Choosing the share of In replaced by Y that gives AlGa3In4N8 (Pm) a wanted mean nearest-neighbour distance

We look for the share of In replaced by Y at which AlGa3In4N8 (Pm) has a mean nearest-neighbour distance of 1.981 Å. A deviation of up to 0.001 Å is accepted. The calculations use LDA in CP2K 2026.2. The only settings that can be computed are 0, 25, 50 and 75 %.

We begin with a run at 50 %. This gives 1.991 Å. This value is too high. One run does not show which way to go. A second run is therefore made at 25 %. It gives 1.986 Å. The last two runs define a straight line. That line meets the target at about 0 %. The next run is at the nearest available setting, 0 %, and gives 1.981 Å. This is within the tolerance of the target. The search stops here.